The aim is to find the share of Si replaced by Ga at which HfSi2 (Cmcm) has a lattice parameter a of 3.6545 Å, within 0.0010 Å. Each run is a PBEsol calculation in the unnamed plane-wave code. No settings other than 0, 2.78, 5 and 12.5 % can be run.

At 12.5 %, the result is 3.6711 Å.

Because the first run sat at the edge of the range and its value was too high, the search can only move in one direction. 2.78 % is next and yields 3.6543 Å. That meets the target of 3.6545 Å. Search complete.